The question here is which biaxial strain in the (001) plane gives IrO2 (rutile) an in-plane stress of 10.08 GPa, within 1.00 GPa, and we settled it with PBEsol calculations in the unnamed code. The available runs are restricted to -2.4, -1.2, +1.2 and +2.4 %, and intermediate settings were not computed.

The first run, at +1.2 %, gives 5.37 GPa.
Given that more stretching needs more tensile stress, a value that is too low points toward +2.4 %, and the run there gave 10.17 GPa.
That settles it: +2.4 % gives 10.17 GPa, which meets the target.